# Searching among crystals of space group P-6m2 for a target Young's modulus

Which of the 9 crystals of space group P-6m2 reaches a Young's modulus of 69.4 GPa, within 3.0 GPa? The candidates are calculated in turn with PET-OMat-S+D3(BJ), using UPET. The following table gives the mean nearest-neighbour distance of the candidates, as obtained in earlier calculations.

```
candidate,mean nearest-neighbour distance (Å)
Sr3Se2S,3.06
In4Se3S,2.63
AlInTe2,2.72
InTe,2.82
Al2B2AsPN2,1.85
Sc5GaN6,2.12
In2TeSe,2.75
LaScO3,2.22
Ga2TeS,2.48
```

For crystals of space group P-6m2, earlier results indicate that a larger mean nearest-neighbour distance mostly goes with a lower Young's modulus, and the choice of candidates is guided by this.

1. We begin with Sc5GaN6, which gives 184.3 GPa.
2. Since the value lies above the target, Sr3Se2S follows, with its larger mean nearest-neighbour distance of 3.06 Å. It yields 68.5 GPa.

With this value the target of 69.4 GPa is met within the tolerance, and this crystal is taken as the one sought.